Aim of this experiment: find, among 12 crystals that contain lutetium, one with a maximum zone-centre phonon frequency without LO shift of 208.98 cm⁻¹ (tolerance 30.00 cm⁻¹). Method: r2SCAN in the unnamed code, one candidate after the other.

We begin from values obtained in earlier calculations. The bulk modulus of each candidate is shown below.

| candidate | bulk modulus (GPa) |
|---|---|
| LuGa3 (Cu3Au type) | 77.07 |
| Lu2Ga8Cu (P4/mmm) | 80.48 |
| LuPtBi (half-Heusler) | 102.77 |
| LuAu (CsCl type) | 105.99 |
| LuAl3O6 (R3) | 210.05 |
| LuSc2AlO6 (R3) | 194.80 |
| LuB2 (P6/mmm) | 182.49 |
| LuHg (CsCl type) | 81.01 |
| LuYAl2O6 (Imm2) | 208.65 |
| LuNbSiGeO8 (I-4m2) | 215.41 |
| LuAl2 (cubic Laves) | 91.17 |
| Lu5Y2GaN8 (P4/mmm) | 180.62 |

To guide the choice, we rely on a trend seen in earlier results for crystals that contain lutetium: where the bulk modulus is higher, the maximum zone-centre phonon frequency without LO shift is mostly higher as well.

1. The first candidate is LuAl2. Its maximum zone-centre phonon frequency without LO shift comes out as 431.29 cm⁻¹.
2. Too high. The next candidate should have a lower bulk modulus, so we take LuGa3, whose bulk modulus is 77.07 GPa. Result: 186.29 cm⁻¹.

Hence this crystal is the one we set out to find, and the search ends.